## Search for the strain along [001] under uniaxial stress that gives TeSe3 (P4/mmm) a target density

At which strain along [001] under uniaxial stress does TeSe3 (P4/mmm) have a density of 6.310 g/cm³? A deviation of up to 0.006 g/cm³ is accepted. The search uses PET-OMAD-S calculations run in UPET 0.3.1. Runs are possible only at the following settings: -0.8, 0, +0.8 and +1.6 %.

Run 1: 0 %. Result: 6.299 g/cm³. The last result was too low. It follows from physics that stretching a crystal usually lowers its density. The search accordingly proceeds to −0.8 %. The run gives 6.328 g/cm³. The settings −0.8 % and 0 % are neighbours in the range. The target of 6.310 g/cm³ lies between their results. Neither result is within the tolerance. The closer one is 0 %, with 6.299 g/cm³. A straight line between the two results reaches the target at about −0.30 %.